This search covers 15 crystals that contain magnesium, and the aim is a minimum direct gap of 1.533 eV within 0.090 eV. Candidates are calculated one by one with PBEsol in GPAW 26.7.0. Before these calculations, all structures were relaxed with PBE.

Already known for all candidates, the mean atomic mass is listed below.

| candidate | structure | mean atomic mass (u) |
|---|---|---|
| MgIn2O4 | spinel | 45 |
| MgC2 | I4/mmm | 16 |
| MgHgSe2 | P6_3mc | 96 |
| MgZn2O3 | Cm | 34 |
| MgTaNbO6 | P4_2nm | 44 |
| MgZnCdTe3 | P3m1 | 97 |
| MgZnO2 | Pmmn | 30 |
| MgCdTe2 | I-42d | 98 |
| Mg3ZnO4 | Cmmm | 25 |
| MgZnB4C4 | P2/m | 18 |
| MgZnTe2 | P3m1 | 86 |
| Mg2PBr | R-3m | 40 |
| MgZn2O3 | Pmm2 | 34 |
| Mg2ZnCdSe4 | Pm | 68 |
| Mg2Cd2TeSe3 | Pmm2 | 80 |

In earlier results for crystals that contain magnesium, the minimum direct gap is mostly smaller where the mean atomic mass is higher. This is used to choose the next candidate.

For MgHgSe2, the first candidate, the minimum direct gap comes out as 0.219 eV. Since the result is below the target, the next candidate has a lower mean atomic mass. The choice is MgIn2O4 (45 u), which gives 1.752 eV. Since the result is above the target, the next candidate has a higher mean atomic mass. The choice is Mg2Cd2TeSe3 (80 u), which gives 0.887 eV. With the result too low, Mg2ZnCdSe4 is chosen for its lower mean atomic mass of 68 u. It yields 1.380 eV. Here the screening comes to an end with no hit. The rule behind the search, together with the results so far, calls for a mean atomic mass between 45 u and 68 u, and the list of untried candidates holds none in that range. With 1.380 eV, the value for Mg2ZnCdSe4 was the closest.